Using LDA in Quantum ESPRESSO 7.5, we calculate the formation energy of 10 crystals of space group I4_1md one by one until we find a formation energy of -1.143 eV/atom within 0.060 eV/atom. Before starting, it helps to collect what earlier calculations tell us about the mean nearest-neighbour distance of each candidate:

| candidate | mean nearest-neighbour distance (Å) |
|---|---|
| LaAlGe | 2.702 |
| NbS | 2.477 |
| SnSiO4 | 1.798 |
| WAs | 2.532 |
| TaAs | 2.580 |
| MnCr2O4 | 1.951 |
| RuSiO4 | 1.790 |
| NbP | 2.506 |
| TaP | 2.495 |
| NbN | 2.194 |

In earlier work on crystals of space group I4_1md, crystals with a larger mean nearest-neighbour distance mostly had a higher formation energy. We rely on this trend, within crystals of space group I4_1md, to pick the next candidate.

The first candidate is WAs, and its formation energy comes out as 0.102 eV/atom.

The value exceeds the target, so MnCr2O4, with a smaller mean nearest-neighbour distance of 1.951 Å, comes next and gives -1.979 eV/atom.

The linear estimate through the last two points is a mean nearest-neighbour distance of about 2.184 Å. We calculate NbN, whose mean nearest-neighbour distance of 2.194 Å is closest, and get -1.546 eV/atom.

From the last two results, a linear estimate gives a mean nearest-neighbour distance of about 2.420 Å. Among the crystals not yet calculated, NbS is closest with 2.477 Å. Its result is -1.229 eV/atom.

As the value falls short of the target, the next candidate is chosen with a larger mean nearest-neighbour distance. This is NbP (2.506 Å), which yields -1.117 eV/atom.

We have found the crystal we were looking for, after five runs.